What uniaxial strain along z puts the volume per atom of GaSb (zinc blende) at 28.48 Å³? Within 0.04 Å³ is good enough. We try settings one by one with r2SCAN in the unnamed plane-wave code. We can't pick any setting we like. We can run at -1.25, -0.3, 0 and +1.39 %, and only there.

The first run is at 0 %, and it gives 28.84 Å³. Right now we are too high. Here is the physics: stretching a crystal usually gives it more volume. That points to -1.25 %. The result is 28.48 Å³. Close enough to 28.48 Å³. We can stop.